The aim is to find the pressure for which ScZnAlC2 (P-4m2) has a lattice parameter c of 4.9446 Å, to within 0.0040 Å. Calculations with PET-OMat-S, carried out in UPET 0.3.1, serve this purpose. Results can be obtained at 0, 1.5, 3, 4.5 and 6 GPa, and at no other settings.

At 0 GPa, the first run produces a value of 4.9701 Å. The result so far is too high. The relation that pressure usually shortens the lattice parameters determines the side on which the search continues, and the calculation at 1.5 GPa yields 4.9467 Å. The target is thereby reached within the tolerance, and the search closes after two runs.